Picking a crystal with a set effective hole mass from crystals of three elements

Which of 13 crystals of three elements has an effective hole mass of 2.385 mₑ, within 0.080 mₑ? The effective hole mass is calculated for one candidate at a time, with LAK in VASP 6.6.1. These calculations start from structures that had already been relaxed with r2SCAN+D3(BJ). The minimum direct gap of each candidate is known from earlier calculations and is listed below.

| candidate | structure | minimum direct gap (eV) |
|---|---|---|
| GaInS3 | Cmc2_1 | 2.86 |
| SnSeS | P6_3mc | 1.65 |
| ZrSn3Se8 | P-3m1 | 0.73 |
| W2TeSe3 | C2/m | 1.41 |
| Mo4Se5S3 | Cm | 1.64 |
| Hf2TiS6 | C2/m | 0.99 |
| GaInSe2 | R3m | 1.25 |
| ZrHf4Se10 | C2/m | 0.94 |
| Sn3Se4S2 | P3m1 | 1.55 |
| Sn2Se3S | P2_1/m | 1.29 |
| Sb2Te2Se | P-1 | 0.33 |
| ZnSn3O4 | Pmm2 | 1.85 |
| SrPbF4 | P4/nmm | 4.72 |

The choice here is guided by earlier results for crystals of three elements: a larger minimum direct gap mostly comes with a larger effective hole mass. For Sn3Se4S2, the first candidate, the calculated effective hole mass is 0.662 mₑ. The result lies below the target. The next candidate therefore has a larger minimum direct gap: SrPbF4, at 4.72 eV, which gives 2.727 mₑ. Since the value is too high, we turn to GaInS3, with a smaller minimum direct gap of 2.86 eV. The result is 0.843 mₑ. No match was found. The expected minimum direct gap lies between 2.86 eV and 4.72 eV, based on the results collected and on the rule that steered the search. None of the candidates not yet tried falls inside this interval. The one that came closest was SrPbF4, with 2.727 mₑ.